Searching crystals that contain platinum for a target shear modulus

We look for a crystal with a shear modulus of 44 GPa, give or take 2 GPa, among 13 crystals that contain platinum. The shear modulus is computed for one candidate after another, with PET-OMat-S in UPET 0.3.1. For each candidate, the volume per atom from earlier calculations is as follows.

| candidate | structure | volume per atom (Å³) |
|---|---|---|
| CoNiPt6Si4Ge4 | Cm | 15.22 |
| FeNi3Pt4 | P4mm | 13.33 |
| Pt2Sn3 | P6_3/mmc | 22.35 |
| NiPtSn2 | P-3m1 | 19.12 |
| CoNi2Pt | R3m | 12.33 |
| Fe2Co3Pt3 | P4mm | 13.01 |
| LuPt5 | P6/mmm | 18.16 |
| Na4PdPt | R-3m | 27.02 |
| Ti4NiPt3Ge4 | R3m | 17.26 |
| LaGdPt2Bi2 | P-4m2 | 27.13 |
| Ni2PtIrSi4 | Pm | 13.53 |
| CuPtW6 | Pm-3 | 15.64 |
| Mn3Co2PtSb3 | P3m1 | 17.64 |

In earlier results for crystals that contain platinum, the ones whose volume per atom is larger mostly have a shear modulus that is lower, so the volume per atom is a useful guide here. The first candidate is CoNiPt6Si4Ge4, and its shear modulus comes out as 56 GPa. The value lies above the target, and Ti4NiPt3Ge4, whose volume per atom of 17.26 Å³ is larger, is tried next. The result is 60 GPa. The result for Ti4NiPt3Ge4 moved away from the target, against the rule of thumb, so the volume per atom is clearly not all that counts. We carry on with the search. Being too high, this points towards a larger volume per atom. The candidate NiPtSn2, with a volume per atom of 19.12 Å³, gives 42 GPa. That fits the target of 44 GPa, so this crystal is the answer.